We want to know at what pressure the lattice parameter a of NiCu4AgSn2 (R3m) comes to 4.33 Å, give or take 0.01 Å. To find out, we run WC in SIESTA. The settings we are able to run are 0, 2, 4 and 8 GPa, and no others.

The first setting is 4 GPa, which gives 4.29 Å. A value that is too low has to be corrected, and because pressure usually shortens the lattice parameters, the correction means going to 0 GPa. That run gives 4.33 Å. This value is close enough to the target, and we stop after two runs.